### Screening crystals of space group R32 by formation energy

Calculations with SevenNet-0 in SevenNet 0.13.0 are used, one candidate at a time, to find which of 8 crystals of space group R32 reaches a formation energy of −2.8483 eV/atom, allowing 0.1000 eV/atom. Values of the mean nearest-neighbour distance from earlier calculations are available for all candidates and are shown below.

```
candidate    mean nearest-neighbour distance (Å)
Zr3Mn3Bi2                                  2.790
SrHfAl2O6                                  1.969
Sr2Au3Sb3O8                                2.216
SrNbAl2O6                                  1.971
NaLiNb2Se6                                 2.624
Co2Ru3Mo3                                  2.462
RbLiNb2O6                                  2.135
CaZrAl2O6                                  1.952
```

Among crystals of space group R32, a larger mean nearest-neighbour distance has generally gone together with a higher formation energy in earlier results, which helps to decide which candidate to try.

The search opens with CaZrAl2O6, for which the result is −3.0722 eV/atom. Since the result lies below the target, the next candidate should have a larger mean nearest-neighbour distance. The crystal SrNbAl2O6, with 1.971 Å, gives −2.6918 eV/atom. Since the result lies above the target, the next candidate should have a smaller mean nearest-neighbour distance. The crystal SrHfAl2O6, with 1.969 Å, gives −3.0448 eV/atom. After three runs, the closest result remains that of SrNbAl2O6, at −2.6918 eV/atom. The search rule and the values obtained so far indicate that the wanted crystal has a mean nearest-neighbour distance between 1.969 Å and 1.971 Å, and as no untried candidate lies in that range, the search ends without a match.